The question is at which thickness of a film with (10-10) faces the mean nearest-neighbour distance of Sc2InN3 (P-3m1) reaches 2.163 Å, within 0.007 Å. This is answered by calculations with MACE-MPA-0 in MACE 0.3.16. It should be kept in mind that calculations are possible at 5.6, 8.4, 11.2 and 14 Å and at no other settings.

Starting at 5.6 Å, the result is 2.029 Å. 8.4 Å was taken next, giving 2.099 Å. This follows because the first run, made at an extreme setting, was too low, so only settings on one side were left. The direction was correct but the step was too short. At 11.2 Å, further along, 2.138 Å is obtained. Moving in the same direction, a run at 14 Å was made, since the last step did not go far enough. It yields 2.160 Å. With this, the tolerance is satisfied and the search was stopped.